## Choice of the pressure for a wanted lattice parameter c in Sc3GaO6 (R3)

The lattice parameter c of Sc3GaO6 (R3) is to be brought to 14.46 Å, within 0.04 Å. The required pressure is found by runs with PBEsol, done in the unnamed plane-wave code. Calculations can be carried out at 0, 5, 10 and 20 GPa, and at no other settings.

At 0 GPa, a first value of 14.71 Å is obtained. The present value is too high. The side to search is set by a known relation: pressure usually shortens the lattice parameters. Accordingly 10 GPa is used. It yields 14.26 Å. By a linear estimate, about 5.6 GPa is needed. This is rounded to 5 GPa. There, 14.47 Å is obtained. The tolerance is met, so no further runs are needed.